Tuning the density of states near the Fermi level of WMoTe4 (P2_1/m) by biaxial strain in the (001) plane

The aim here is to find the biaxial strain in the (001) plane at which WMoTe4 (P2_1/m) has a density of states near the Fermi level of 0.31 states/eV per atom, to within 0.01 states/eV per atom. The runs were done with optB88-vdW in CP2K. The geometries used here come from an earlier relaxation with rVV10, not with the method that produced the tabulated values. Bear in mind that we can only look at -2.4, -1.2, 0, +1.2 and +2.4 %, since those are the settings for which runs can be done here.

At +1.2 %, the starting point, the result is 0.33 states/eV per atom. The value is above the target. With only one point the direction is not yet known, so we tried +2.4 % next and got 0.36 states/eV per atom. A straight line through the last two runs reaches the target at about +0.4 %. The nearest available setting is 0 %, which gives 0.31 states/eV per atom. That meets the target within the tolerance, which ends the search after three runs.

All runs mentioned so far are collected in the following table, in the order they were carried out.

```
strain (%)  DOS within 0.4 eV of the Fermi level (states/eV per atom)
1.2                                                              0.33
2.4                                                              0.36
0                                                                0.31
```